## Finding a crystal with a set band gap among crystals of space group R3m

Which of 8 crystals of space group R3m has a band gap of 1.27 eV, within 0.05 eV? I calculate the band gap one candidate at a time with LDA in FLEUR MaX-R8.1.

Each candidate's mean atomic mass is known in advance. The table gives it.

| candidate | mean atomic mass (u) |
|---|---|
| MgZnTe2 | 86.2 |
| ZnHgO2 | 74.5 |
| ZnCdTe2 | 108.2 |
| ZnHgSe2 | 106.0 |
| SnPbBi2 | 186.0 |
| YAlAsP | 55.4 |
| ZnHgS2 | 82.5 |
| InGaZnO4 | 44.8 |

Earlier results for crystals of space group R3m show that those with a higher mean atomic mass mostly have a smaller band gap. I use this to guide the choice. First, YAlAsP: 1.18 eV. That is too low, so I turn to a crystal with a lower mean atomic mass: InGaZnO4, at 44.8 u. It gives 1.30 eV. This crystal meets the target, which ends the search after two runs.